## Screening crystals that contain gallium for a target volume per atom

Which of 14 crystals that contain gallium has a volume per atom of 13.38 Å³, within 0.60 Å³? To find out, we calculate the volume per atom of one candidate after another with r2SCAN in VASP 6.6.1. Each candidate's mean atomic mass, which is known beforehand, is given below.

```
candidate        structure  mean atomic mass (u)
AlGaO3                 R32                  28.9
Al3Ga3In2As8            C2                  69.9
Ga3Pt2               P-3m1                 119.9
Ga4Sb2PN               R3m                  70.9
Ga5Sb4P             P4/mmm                  86.7
GaIn3As3P             Pmm2                  83.7
GaIn4Sb4N               Cm                 103.0
Y2Sc2GaN5              R3m                  40.7
GaAgC         half-Heusler                  63.2
Al3GaRu2                C2                  58.8
GaAlN2               P-4m2                  31.2
GaAg6Sb               Pmm2                 104.8
AlGaSe2             I4/mcm                  63.7
AlGa2Co3            P4/mmm                  57.2
```

The choice of candidates is guided by earlier results for crystals that contain gallium, in which a higher mean atomic mass mostly came with a larger volume per atom. The first candidate is AlGa2Co3, and its volume per atom comes out as 11.41 Å³. This is too low, so a crystal with a higher mean atomic mass is next: AlGaSe2, whose mean atomic mass is 63.7 u. It gives 23.81 Å³. A straight line through the last two results places the target at a mean atomic mass of about 58.2 u. The closest remaining candidate is Al3GaRu2 (58.8 u), which gives 13.76 Å³. It matches the target of 13.38 Å³ within the tolerance, and the search stops after three runs.